Finding the strain along [010] under uniaxial stress at which TiTaAl4 (Amm2) reaches a target density

The question addressed here is which strain along [010] under uniaxial stress brings the density of TiTaAl4 (Amm2) to 5.99 g/cm³, to within 0.01 g/cm³, and it is answered by a series of PET-MAD-S 1.6 calculations with UPET 0.3.1. The setup permits computations at -3, -2, -1 and 0 %, and no further settings are included in the series.

We begin at 0 %, where the calculation yields 5.93 g/cm³. As the current result is too low and stretching a crystal usually lowers its density, the search continues on the side this indicates, with -2 %. That run gives 5.98 g/cm³. That is close enough to the target, so the search stops at this point, having taken two runs.